## Matching a target density of states near the Fermi level among films that contain lead

This search looked for a crystal among 8 films that contain lead whose density of states near the Fermi level came to 0.344 states/eV per atom within 0.020 states/eV per atom, calculating each candidate in turn with PBEsol in SIESTA. The following table gives the mean nearest-neighbour distance of the candidates, as found in earlier calculations.

```json
[
  {"candidate": "PdPb2(101)", "crystal structure": "I4/mcm", "film": "6.7 Å", "mean nearest-neighbour distance (Å)": 2.822},
  {"candidate": "Sn4Pb(100)", "crystal structure": "I-4m2", "film": "7.0 Å", "mean nearest-neighbour distance (Å)": 2.965},
  {"candidate": "GePb2C(11-20)", "crystal structure": "R3m", "film": "8.2 Å", "mean nearest-neighbour distance (Å)": 2.315},
  {"candidate": "Li4MgAg2Pb(110)", "crystal structure": "–", "film": "9 Å, Mg at the surface", "mean nearest-neighbour distance (Å)": 2.762},
  {"candidate": "Zn3Pb2(10-10)", "crystal structure": "–", "film": "11 Å, Pb at the surface", "mean nearest-neighbour distance (Å)": 2.586},
  {"candidate": "YSc3Pb2(10-10)", "crystal structure": "–", "film": "9 Å, Y at the surface", "mean nearest-neighbour distance (Å)": 3.011},
  {"candidate": "InPb(010)", "crystal structure": "C2/m", "film": "6.9 Å", "mean nearest-neighbour distance (Å)": 3.244},
  {"candidate": "NaLi4Ag2Pb(110)", "crystal structure": "–", "film": "9 Å, Na at the surface", "mean nearest-neighbour distance (Å)": 2.747}
]
```

In earlier results for films that contain lead, those with a larger mean nearest-neighbour distance had mostly shown a higher density of states near the Fermi level. The candidates were selected on this basis. The first candidate was YSc3Pb2(10-10), with a density of states near the Fermi level of 1.543 states/eV per atom. This was too high, so a crystal with a smaller mean nearest-neighbour distance came next: GePb2C(11-20), with 2.315 Å. It gave 0.347 states/eV per atom. The result matched the target of 0.344 states/eV per atom within the tolerance, so this crystal was the one sought.